The transverse strain of GaInN2 (P-4m2) depends on the strain along [001] under uniaxial stress. Runs with PW91 in VASP are used to find where it comes to 0.88 %, within 0.09 %. Runs can only be done at -2.4, -1.2, +1.2 and +2.4 %. Nothing in between is available.

Starting at +2.4 %, the calculation returns -0.86 %. So far the result is too low. It is known that a crystal that is stretched in one direction usually shrinks across it. This points to -1.2 % as the next setting, and it gives 0.45 %. A straight line through the last two runs reaches the target at about -2.4 %. The nearest available setting is -2.4 %, which gives 0.91 %. The target of 0.88 % is met within the tolerance, and the search finishes after three runs.